### How to find the biaxial strain in the (0001) plane that gives NbWTe2Se2 (P3m1) a wanted density

At which biaxial strain in the (0001) plane does the density of NbWTe2Se2 (P3m1) reach 8.170 g/cm³, within 0.020 g/cm³? We answer this with calculations using rev-vdW-DF2 in VASP. Runs are available at -1.6, -0.8, 0, +0.8 and +1.6 % and at no other settings.

The first run, at 0 %, gives 8.085 g/cm³. It helps to recall that stretching a crystal usually lowers its density. With the value too low, this points us toward -1.6 %, which gives 8.285 g/cm³. Drawing a straight line through the last two results, we expect the target near -0.68 %. We run at -0.8 %, the closest setting we can use, and get 8.182 g/cm³. This lies within the tolerance, so we are done.